For Al7GaN8 (Cm), which pressure gives a band gap of 3.95 eV? Within 0.01 eV is close enough. Calculations with PBEsol in VASP 6.6.1 will tell. Only a fixed set of settings is allowed: 0, 2.5, 5 and 7.5 GPa.

A first calculation at 0 GPa gives 3.76 eV.

The first setting was the outermost one available. Its value was too low. So the remaining choices all lie on one side. We try 2.5 GPa next and obtain 3.86 eV.

A linear estimate from the last two points puts the target near 4.8 GPa. We run at 5 GPa, the closest setting on offer, and get 3.95 eV.

That is close enough to 3.95 eV. The search stops after three runs.

The table below lists every run described above, in the order in which they were made.

| pressure (GPa) | band gap (eV) |
|---|---|
| 0 | 3.76 |
| 2.5 | 3.86 |
| 5 | 3.95 |